Fermi velocity of HfBe2 (P6/mmm) versus strain along [11-20] under uniaxial stress: search for a target value

The aim is to find the strain along [11-20] under uniaxial stress at which the Fermi velocity of HfBe2 (P6/mmm) reaches 4.93 ×10⁵ m/s, within 0.01 ×10⁵ m/s. Calculations with MS0 in VASP are used. Calculations are available only at 0, +0.75, +1.5 and +2.25 %.

At 0 %, the first run yields 5.00 ×10⁵ m/s. With the value of the first run too high at the extreme setting, the search can proceed in one direction only. It continues with +0.75 %, giving 4.97 ×10⁵ m/s. A linear estimate from the last two runs gives about +1.75 %. The closest setting available is +1.5 %, which yields 4.93 ×10⁵ m/s. This lies within the tolerance, and the search is complete.